Finding the thickness of a film with (111) faces that gives NiSi2 (fluorite) the wanted mean nearest-neighbour distance

We looked for the thickness of a film with (111) faces at which the mean nearest-neighbour distance of NiSi2 (fluorite) comes to 2.3295 Å, give or take 0.0004 Å. All runs were done with SevenNet-l3i5 in SevenNet. The available runs cover 6.2, 9.3, 12.4 and 15.5 Å, and nothing in between or beyond.

Starting at 9.3 Å, we get 2.3276 Å. Too low so far. To see which way the value moves, we add a run at 12.4 Å, which gives 2.3294 Å. It is within the tolerance, so the search is done after two runs.